Which of 13 films with (11-20) faces has a work function of 3.5 eV, within 0.1 eV? To answer this, PBE calculations are run in SIESTA on one candidate after another.

The mean nearest-neighbour distance of each candidate, known from earlier calculations, is listed in the table below.

| candidate | crystal structure | film | mean nearest-neighbour distance (Å) |
|---|---|---|---|
| LiNiSO(11-20) | R3m | 6.1 Å | 1.968 |
| RhRu(11-20) | R-3m | 5.3 Å | 2.570 |
| NbSbF(11-20) | R3m | 7.6 Å | 2.374 |
| NiSnAs2(11-20) | R3m | 6.0 Å | 2.386 |
| BaGaCu2(11-20) | R-3m | 4.3 Å | 2.697 |
| NiCuRu2(11-20) | R-3m | 3.9 Å | 2.462 |
| InBP2(11-20) | P3m1 | 5.4 Å | 2.119 |
| PtTeSe(11-20) | P3m1 | 9.8 Å | 2.561 |
| FeNi(11-20) | WC type | 7.4 Å | 2.443 |
| CaAlSi(11-20) | P-6m2 | 12.6 Å | 2.706 |
| CoNiSi2Ge2(11-20) | R3m | 5.8 Å | 2.375 |
| NiPdTeSe(11-20) | P3m1 | 5.9 Å | 2.501 |
| ZnAu2Pd3(11-20) | – | 8 Å, Zn at the surface | 2.687 |

Earlier results for films with (11-20) faces indicate that a larger mean nearest-neighbour distance mostly goes together with a smaller work function. The choice of candidates was based on this.

1. Starting with PtTeSe(11-20), the calculated work function is 4.9 eV.
2. The value exceeds the target, and the search therefore moves to a larger mean nearest-neighbour distance. For BaGaCu2(11-20), with a mean nearest-neighbour distance of 2.697 Å, the result is 2.5 eV.
3. The last two results define a straight line that reaches the target at a mean nearest-neighbour distance of about 2.640 Å. Of the candidates not yet calculated, ZnAu2Pd3(11-20) (2.687 Å) is closest, and its result is 4.2 eV.

Within the three runs that were made, no crystal reached the target. The remaining window for the mean nearest-neighbour distance, bounded by 2.687 Å below and 2.697 Å above, follows from the results and from the rule that directed the search, and none of the untried candidates lies inside it. The nearest value obtained was that of ZnAu2Pd3(11-20), 4.2 eV.